# A crystal with the wanted band gap among crystals that contain chlorine

Target: a band gap of 3.412 eV, within 0.100 eV, for one of 11 crystals that contain chlorine. Calculations are done one at a time with HSE06@PBE in GPAW. Geometries come from an earlier relaxation with PBE. Already available for all candidates is the mean atomic mass:

```json
[
  {"candidate": "Na6TeSCl2", "structure": "C2", "mean atomic mass (u)": 36.85},
  {"candidate": "NaH2ClO", "structure": "Cmcm", "mean atomic mass (u)": 15.29},
  {"candidate": "RbCdCl3", "structure": "cubic perovskite", "mean atomic mass (u)": 60.85},
  {"candidate": "Li4Br3Cl", "structure": "Pm-3m", "mean atomic mass (u)": 37.87},
  {"candidate": "Na3LiBr2Cl2", "structure": "Cmm2", "mean atomic mass (u)": 38.33},
  {"candidate": "LiAgBrCl", "structure": "P3m1", "mean atomic mass (u)": 57.54},
  {"candidate": "Li6IClO2", "structure": "P4/mmm", "mean atomic mass (u)": 23.60},
  {"candidate": "K3ICl2", "structure": "P-6m2", "mean atomic mass (u)": 52.52},
  {"candidate": "SrMgCl4", "structure": "Cmc2_1", "mean atomic mass (u)": 42.29},
  {"candidate": "In2Ag4BrCl5", "structure": "P3m1", "mean atomic mass (u)": 76.52},
  {"candidate": "CsRbCl8", "structure": "Pc", "mean atomic mass (u)": 50.20}
]
```

Choice of candidate uses a trend from earlier results: among crystals that contain chlorine, those with a higher mean atomic mass mostly have a smaller band gap.

Starting with K3ICl2, the band gap comes out at 4.285 eV. The result is above target. Next comes RbCdCl3, whose mean atomic mass is higher at 60.85 u, and it gives 2.982 eV. Drawing a straight line through the two latest points gives a mean atomic mass of roughly 58.10 u. LiAgBrCl, with 57.54 u, is nearest and yields 3.374 eV. Match found. The search ends with this crystal.